This search covers 12 films that contain gallium. The target is a band gap of 1.37 eV, within 0.07 eV. PBEsol calculations in the unnamed code are run for one candidate at a time.

The table below gives the mean nearest-neighbour distance of each candidate, taken from earlier calculations.

```
candidate         crystal structure                     film  mean nearest-neighbour distance (Å)
Ga2AsP(11-20)                  P3m1                    5.9 Å                               2.3564
Ga2HgSe2(010)                  C2/m                    3.7 Å                               2.5415
Cr2GaC(10-10)              P6_3/mmc                    7.4 Å                               2.0850
ScGa2InN4(11-20)               P3m1                    8.4 Å                               1.9622
Ga2In2BiP3(010)                  Cm                    4.1 Å                               2.4038
NbGaO4(001)                    P2/c                    7.4 Å                               1.8882
MgGaInO4(11-20)                 R3m                    5.0 Å                               1.9437
GaSb(11-20)                wurtzite                    6.5 Å                               2.6326
Ga3InAu2(111)                     –  14 Å, In at the surface                               2.6494
GaIn3Te4(010)                   P-1                   20.9 Å                               2.9608
Th4AlGa(101)                      –   9 Å, Ga at the surface                               3.0086
Ga2O3(010)                     Pbcn                    7.5 Å                               1.9042
```

Among films that contain gallium, a larger mean nearest-neighbour distance mostly goes with a smaller band gap. The search uses this rule to choose the next candidate.

1. The first candidate is GaSb(11-20). Its band gap comes out as 0.46 eV.
2. This is too low. A crystal with a smaller mean nearest-neighbour distance is next: Cr2GaC(10-10), with 2.0850 Å. It gives 0.00 eV.
3. Cr2GaC(10-10) does not follow the rule of thumb. Its result lies further from the target, so other factors besides mean nearest-neighbour distance matter. Being too low, the result led to the choice of NbGaO4(001), a crystal with a smaller mean nearest-neighbour distance of 1.8882 Å, which yielded 2.61 eV.
4. From a linear estimate through the last two points, the target lies at a mean nearest-neighbour distance of about 1.9817 Å. ScGa2InN4(11-20), at 1.9622 Å, comes closest and returns 1.32 eV.

The tolerance is met by this crystal. The search took four runs in total.